This search uses PET-OMat-S in UPET to find the share of Be replaced by Zn at which BeSiCS (single layer) reaches a lattice parameter a of 3.48 Å within 0.01 Å. The calculations can only be run at the following settings: 0, 25, 75 and 100 %.

We begin at 0 % and obtain 3.24 Å. We started at the edge of the range of settings. That result was too low, which left only the settings on one side as candidates. Of these, 75 % came next, with a result of 3.41 Å. We are closer but not there yet. Continuing in the same direction to 100 %, we find 3.48 Å. That is close enough to the target of 3.48 Å, and no further runs were needed. In total the search took three runs.

Here are the same runs again as a table, in the order in which they were made.

```
share replaced (%)  a (Å)
0                    3.24
75                   3.41
100                  3.48
```